We want the volume per atom of Na2GeO3 (Cmc2_1) to be 11.7 Å³, within 0.1 Å³. The question is which pressure gives this. Calculations with r2SCAN in VASP 6.6.1 answer it. Calculations are available only at 0, 5, 10, 15 and 20 GPa.

The first setting is 10 GPa. The value there is 12.1 Å³.

We have a value that is too high. It is known that pressure lowers the volume per atom. This points to 20 GPa as the next setting. That run gives 9.8 Å³.

Between 10 GPa and 20 GPa the value passes the target. We run at 15 GPa and get 11.5 Å³.

No setting meets the tolerance. The target 11.7 Å³ falls between the results for 10 GPa and 15 GPa, which are neighbouring settings. The closer of the two is 15 GPa. It gives 11.5 Å³. A linear estimate puts the target at about 13.3 GPa.

Here are the runs from this exercise, listed in the order they were made.

```
pressure (GPa)  volume per atom (Å³)
10                              12.1
20                               9.8
15                              11.5
```